The aim was to find which of 8 crystals of space group Immm had a minimum direct gap of 2.143 eV, within 0.020 eV. The minimum direct gap was calculated for one candidate at a time with SCAN in VASP. The crystal structures had been relaxed with PBE before these calculations.

The mean atomic mass of every candidate was already known and is listed below.

| candidate | mean atomic mass (u) |
|---|---|
| YSc2N3 | 36.81 |
| Lu2InN3 | 84.46 |
| ZrTiGe2O8 | 34.36 |
| Sc2GaN3 | 33.61 |
| Ag3BrCl2 | 79.07 |
| MgPb2SeS2 | 96.97 |
| Sc2InN3 | 41.13 |
| Sc2AlN3 | 26.49 |

Among crystals of space group Immm, a higher mean atomic mass mostly went with a smaller minimum direct gap in earlier results, and the search made use of this.

The first calculation, for YSc2N3, gave a minimum direct gap of 0.973 eV. Being too low, this pointed to a crystal with a lower mean atomic mass. The choice was Sc2GaN3, with 33.61 u, and it gave 2.140 eV. The value was within the tolerance, so this crystal was taken as the result of the search.